A chosen minimum direct gap sought among crystals that contain germanium

The question was which of 12 crystals that contain germanium has a minimum direct gap of 3.12 eV, within 0.10 eV. The minimum direct gap was calculated with r2SCAN in VASP 6.6.1, for one candidate at a time.

For each candidate the mean nearest-neighbour distance was known beforehand from earlier calculations, as shown in the following table.

<table>
<tr><th>candidate</th><th>mean nearest-neighbour distance (Å)</th></tr>
<tr><td>ZrGeO4 (P-42_1m)</td><td>1.9324</td></tr>
<tr><td>Ge3N2O3 (Cmc2_1)</td><td>1.8570</td></tr>
<tr><td>SiGe11 (Cm)</td><td>2.4377</td></tr>
<tr><td>BaGeF6 (R-3m)</td><td>1.9304</td></tr>
<tr><td>LaGe2BiO6 (R-3m)</td><td>2.0088</td></tr>
<tr><td>CdGeTeS (R3m)</td><td>2.6881</td></tr>
<tr><td>Si5Ge6Pb (Cm)</td><td>2.4170</td></tr>
<tr><td>Na2SrGeS4 (I-42m)</td><td>2.4484</td></tr>
<tr><td>ZrGeSn2O8 (Cmm2)</td><td>1.9720</td></tr>
<tr><td>Si2GeSnO8 (Pm)</td><td>1.8290</td></tr>
<tr><td>SiGe2 (Imm2)</td><td>2.4076</td></tr>
<tr><td>MgCdGe2O4 (P4mm)</td><td>2.0253</td></tr>
</table>

Earlier results for crystals that contain germanium show that those with a larger mean nearest-neighbour distance mostly have a smaller minimum direct gap, and this was used to guide the choice of candidates. First, CdGeTeS was calculated, with a result of 0.93 eV. To bring the result up, SiGe2 was taken next, as its mean nearest-neighbour distance of 2.4076 Å is smaller. It gave 1.31 eV. Too low a result was obtained, and the next candidate, MgCdGe2O4, was picked for its smaller mean nearest-neighbour distance of 2.0253 Å. Its result is 1.35 eV. Too low, so the search moved to a smaller mean nearest-neighbour distance, choosing Si2GeSnO8 at 1.8290 Å. It gave 3.15 eV. The tolerance is met, so this is the crystal that was being looked for.